In this exercise, the share of Te replaced by Se is varied until the bulk modulus of Te (Pm-3m) lies within 1.00 GPa of 72.93 GPa. The bulk modulus is calculated with PET-OMAD-S in UPET 0.3.1. Keep in mind that calculations are possible at 0, 25, 50, 75 and 100 % only.

The search begins at 100 %, which gives 76.12 GPa.

Since the starting setting was an extreme one and its result came out too high, the search can only move in one direction. Trying 75 % gives 73.52 GPa. With this, the result is within the tolerance and we stop after two runs.